Searching crystals that contain indium for a wanted band gap

Let's search 9 crystals that contain indium for one whose band gap comes to 1.1 eV, within 0.1 eV, calculating one candidate at a time with PBEsol in VASP 6.6.1.

We can write down the mean nearest-neighbour distance for each candidate, since earlier calculations already give it:

| candidate | mean nearest-neighbour distance (Å) |
|---|---|
| In5Ag (P4/mmm) | 3.1096 |
| In2CdSe2S2 (C2) | 2.5221 |
| In7AsP6 (R3m) | 2.5507 |
| Zn2AlGa2InO8 (C2/m) | 1.9709 |
| Sc3In5N8 (P-42m) | 2.1137 |
| TaInSe2 (P-6m2) | 2.6674 |
| In4As3P (Pmm2) | 2.5951 |
| In2HgTe4 (I-4) | 2.8124 |
| In2SbAs (P3m1) | 2.6883 |

Because earlier results for crystals that contain indium show a larger mean nearest-neighbour distance mostly paired with a smaller band gap, the mean nearest-neighbour distance guides which candidate to try. Starting with In2HgTe4, we get a band gap of 0.5 eV. This undershoots. The search turns to In7AsP6, whose mean nearest-neighbour distance is smaller at 2.5507 Å. The result is 0.3 eV. Here the rule of thumb fails, since In7AsP6 ends up further from the target, so something besides the mean nearest-neighbour distance plays a part. With the value below the target, Sc3In5N8 is tried next for its smaller mean nearest-neighbour distance of 2.1137 Å. The result is 1.2 eV. Here we have it: this crystal is the one we wanted.